Searching crystals that contain sulfur for a set density of states near the Fermi level

The task was to find, among 8 crystals that contain sulfur, one whose density of states near the Fermi level was 0.171 states/eV per atom within 0.005 states/eV per atom. Candidates were calculated one at a time with optB88-vdW in CP2K. The structures had been relaxed beforehand with r2SCAN. The mean atomic mass was already known for each candidate and is listed below.

| candidate | structure | mean atomic mass (u) |
|---|---|---|
| YNbCS | R3m | 56.47 |
| KCu4S3 | P4/mmm | 48.68 |
| CdSn3S4 | Pm-3m | 74.60 |
| ScNbCS | R3m | 45.48 |
| In2GeS4 | I-4m2 | 61.50 |
| NbGaCS | R3m | 51.68 |
| Cs4Si3S3 | Fmm2 | 71.21 |
| Ga2GeS4 | I-4m2 | 48.62 |

We relied on a trend seen earlier for crystals that contain sulfur, where those with a higher mean atomic mass mostly had a lower density of states near the Fermi level.

For the first candidate, ScNbCS, the density of states near the Fermi level came out as 0.308 states/eV per atom. The result was above the target, so In2GeS4 came next, at a higher mean atomic mass of 61.50 u. It gave 0.174 states/eV per atom. After two runs, In2GeS4 gave 0.174 states/eV per atom and met the target.